### Matching a target volume per atom in AlCdS2Cl (P2/m) by varying the pressure

The volume per atom of AlCdS2Cl (P2/m) is to be brought to 23.0 Å³, within 0.1 Å³. The required pressure is found by runs with r2SCAN, done in VASP 6.6.1. Runs are possible only at 0, 1.5, 3 and 4.5 GPa.

At 4.5 GPa, a first value of 21.1 Å³ is obtained. 3 GPa is chosen next. The reason is that the current value is too low and pressure lowers the volume per atom. The run at 3 GPa gives 21.6 Å³. The last two runs are joined by a straight line. It meets the target at about −1.2 GPa. At 0 GPa, the nearest setting, 22.9 Å³ is found. The run at 0 GPa gives 22.9 Å³. The target is met. The search took three runs.

The table below lists each run from the text above. The order is that in which the runs were made.

```
pressure (GPa)  volume per atom (Å³)
4.5                             21.1
3                               21.6
0                               22.9
```